Search over pressure for the change in volume per atom of WMoO4 (Cm)

Goal: find the pressure at which WMoO4 (Cm) has a change in volume per atom of −4.598 %, within 0.200 %. We use PET-OMAD-S+D3(BJ) calculations in UPET 0.3.1. Values are available at 1, 2, 3 and 4 GPa. Other settings have no entries.

Run 1 is at 4 GPa. The result is −5.528 %. At the end setting of the first run, the value was too low. So the search can only move one way. 3 GPa comes next, with a result of −4.464 %.

The result is within the tolerance, so no further run is needed. By interpolation between the runs, the value −4.598 % lies at about 3.13 GPa.